### Screening crystals of space group R3m for a target effective hole mass

The question is which of 12 crystals of space group R3m has an effective hole mass of 0.340 mₑ, within 0.050 mₑ. I calculate the effective hole mass for one candidate at a time with r2SCAN in GPAW 26.7.0. Before these calculations, I had relaxed the crystal structures with PBEsol. Before starting, I collect the known minimum direct gap of each candidate from earlier calculations in a table.

| candidate | minimum direct gap (eV) |
|---|---|
| GaBP2 | 1.52 |
| GaInN2 | 0.56 |
| ScGaO3 | 2.61 |
| CuSeCN | 2.44 |
| AlGaSbAs | 0.90 |
| Cs2TeI3Cl3 | 2.36 |
| AlInP2 | 2.14 |
| GaInO3 | 1.24 |
| AlBP2 | 1.79 |
| SiSnC2 | 2.53 |
| GaAlP2 | 2.36 |
| CuTeCN | 1.77 |

For crystals of space group R3m, earlier results show the minimum direct gap and the effective hole mass mostly rising together: a larger minimum direct gap, a larger effective hole mass. I choose the candidates with this in mind.

For the first candidate, GaBP2, the result is 0.262 mₑ. Too low. The next candidate has a larger minimum direct gap: CuTeCN (1.77 eV). The result is 0.334 mₑ. This is the crystal sought. The search is complete.